The goal was to find, among 10 crystals that contain rubidium, a crystal with a bulk modulus of 41.29 GPa, give or take 1.00 GPa. Candidates were calculated one by one with SevenNet-0 in SevenNet. Earlier calculations had already given the mean nearest-neighbour distance of each candidate, as listed below.

```
candidate,structure,mean nearest-neighbour distance (Å)
Rb2Co3S4,Fmmm,2.462
Rb2ZnSeSO6,R-3m,1.937
RbF,zinc blende,2.726
Rb2BaSrBr6,P2_1/c,3.192
RbCdF3,cubic perovskite,2.441
Rb2CdHgF6,Fm-3m,2.453
RbCdBr3,cubic perovskite,3.019
ThRb2F6,P-62m,2.467
Rb2PtC2,P-3m1,2.178
Rb2Al2Bi2O7,P-3m1,2.033
```

This rule held for crystals that contain rubidium in earlier results: those with a larger mean nearest-neighbour distance mostly had a lower bulk modulus. It shaped the order of the search.

First came RbCdF3, and its bulk modulus turned out to be 54.04 GPa. With the result too high, the next pick was RbF, whose mean nearest-neighbour distance was larger at 2.726 Å. It gave 21.30 GPa. Fitting a straight line to the two latest results gave a mean nearest-neighbour distance of about 2.552 Å. The nearest remaining candidate, ThRb2F6 with 2.467 Å, yielded 41.38 GPa. The match was close enough to 41.29 GPa, and the search among the crystals ended with this one.